We search 12 crystals that contain nickel for one with a longitudinal speed of sound of 5.31 km/s, within 0.09 km/s. One candidate at a time is calculated with SevenNet-0 in SevenNet.

Each candidate's mean nearest-neighbour distance is known from earlier calculations. The values are:

```
candidate     structure  mean nearest-neighbour distance (Å)
Fe2Co3Ni2Pt7       P4mm                                2.631
NiB           CsCl type                                2.174
FeNiAuPt           Pmmm                                2.658
Mg4Zn3NiO8         P3m1                                1.991
NiRu2             P-3m1                                2.610
Ba2CoNiO5        P4/mmm                                2.077
FeNi2Pt            R-3m                                2.540
NiRuGe2            P2_1                                2.408
NiCuPdSb           Pmmm                                2.667
CoNi7Si4Ge4          Pm                                2.327
ZrNiO3              R-3                                2.063
Co3NiPd4           R-3m                                2.648
```

To decide which candidate to try, we use what is known about crystals that contain nickel. Earlier results show that those with a larger mean nearest-neighbour distance mostly have a lower longitudinal speed of sound.

Candidate 1 is Co3NiPd4, with a calculated longitudinal speed of sound of 4.86 km/s.

Too low. Following the rule of thumb, we pick FeNi2Pt, with a smaller mean nearest-neighbour distance of 2.540 Å. The result is 5.13 km/s.

From the last two results, a straight line points to a mean nearest-neighbour distance near 2.468 Å. NiRuGe2 is nearest among those left, with 2.408 Å, and gives 4.09 km/s.

The result for NiRuGe2 moved away from the target, against the rule of thumb. So the mean nearest-neighbour distance does not decide everything. The search continues. To raise the result, we choose a smaller mean nearest-neighbour distance. The candidate ZrNiO3 (2.063 Å) gives 6.16 km/s.

Linear estimate from the last two results: mean nearest-neighbour distance about 2.205 Å. The nearest remaining candidate, NiB at 2.174 Å, gives 6.73 km/s.

Against the expected tendency, NiB moved the result away from the target. The mean nearest-neighbour distance alone does not determine the outcome. The search goes on. To lower the result, we choose a larger mean nearest-neighbour distance. The candidate CoNi7Si4Ge4 (2.327 Å) gives 5.32 km/s.

No further crystals need to be checked, because this result is within the tolerance. This crystal is the one that was looked for.